At which pressure does the minimum direct gap of MgSiO3 (Cmcm) reach 5.34 eV, within 0.02 eV? Runs with PBEsol in FLEUR MaX-R8.1 answer this. Geometries come from a prior relaxation with HSE06. Runs are restricted to 0, 1.5, 3 and 4.5 GPa, and the search is confined to these settings.

Starting at 0 GPa, the result is 5.12 eV. The opening run, at the extreme setting, gave a value below the target. That leaves settings on a single side, and 3 GPa came next, with a result of 5.29 eV.

The last two runs, joined by a straight line, point to about 3.9 GPa. At 4.5 GPa, the nearest available setting, the result is 5.37 eV. No setting reaches the target. The neighbouring settings 3 GPa and 4.5 GPa bracket 5.34 eV, but neither result is within the tolerance. The closer one is 4.5 GPa, at 5.37 eV, and a straight line between the two results would reach the target at about 3.9 GPa.